We run GPAW with PBEsol on ZrPtGe (half-Heusler) and change the strain along [110] under uniaxial stress until the volume per atom lands on 19.109 Å³, within 0.010 Å³. The runs are limited to -3, -2, -1 and 0 %, and nothing in between.

Running first at −3 %, we get 18.979 Å³. Right now we are too low. Here the physics helps: stretching a crystal usually gives it more volume. That points us to −1 %, which gives 19.108 Å³. We now hit 19.109 Å³ within the tolerance, which finishes the search after two runs.